## Share of Br replaced by I required for a target band gap in CsRbBrCl (P4mm)

For CsRbBrCl (P4mm), runs with PBEsol in the unnamed code were used to locate the share of Br replaced by I that gives a band gap of 4.4 eV ± 0.1 eV. Calculations are available only at the following settings: 0, 33.3, 66.7 and 100 %.

At 66.7 %, the initial calculation yields 3.8 eV.

Being too low, the result calls for a second run. With no direction known from one run, 100 % is chosen, giving 3.6 eV.

The change went in the wrong direction. The search therefore turns to 33.3 %, which gives 4.1 eV.

The previous step approached the target without reaching it. A run further on, at 0 %, yields 4.4 eV.

This is within the tolerance, and the search ends here.

For reference, every run described above is collected in the table below, in chronological order.

```
share replaced (%)  band gap (eV)
66.7                          3.8
100                           3.6
33.3                          4.1
0                             4.4
```